## Finding a suitable volume per atom among crystals that contain germanium

The aim is to find, among 9 crystals that contain germanium, a crystal with a volume per atom of 11.5 Å³, allowing 0.4 Å³. Calculations with PBEsol in Quantum ESPRESSO 7.5 are done for one candidate after another. Each candidate's mean atomic mass, known beforehand, appears in the table below.

```
candidate           mean atomic mass (u)
Ba3Al3SiGe2H3 (R3)                    56
SiGe (I2_12_12_1)                     50
ZrHfGe2O8 (P2)                        45
ZrGeC2 (R3m)                          47
Zn2GeSnO6 (C2/m)                      42
SiGe (P6_3mc)                         50
PdPtSiGe (Pm)                        101
ZnGe2SnN4 (Cm)                        48
GeSn5N8 (F-43m)                       56
```

Earlier results for crystals that contain germanium show that those with a higher mean atomic mass mostly have a larger volume per atom. This trend guides the choice among the candidates.

1. The first candidate is ZrHfGe2O8, and its volume per atom comes out as 12.2 Å³.
2. As the value is too high, the next candidate should have a lower mean atomic mass. For Zn2GeSnO6, with 42 u, the calculation gives 11.5 Å³.

The search thus ends with this crystal, which matches the target of 11.5 Å³ within the tolerance. In total it took two runs.